# Setting the biaxial strain in the (0001) plane for a target mean nearest-neighbour distance in GaBAsN (P-6m2)

At which biaxial strain in the (0001) plane does the mean nearest-neighbour distance of GaBAsN (P-6m2) reach 1.880 Å, to within 0.002 Å? Calculations with LDA in SIESTA answer the question. The available runs cover -1, -0.5, 0, +0.5 and +1 % and nothing in between.

The search opens at +0.5 %, where the result is 1.900 Å. So far the result is too high, and stretching a crystal usually moves its atoms apart. That points the search toward 0 %, where the value becomes 1.891 Å. A straight line through the last two runs reaches the target at about -0.61 %. The nearest available setting is -0.5 %, which gives 1.881 Å. This result falls inside the tolerance, and the search stops here.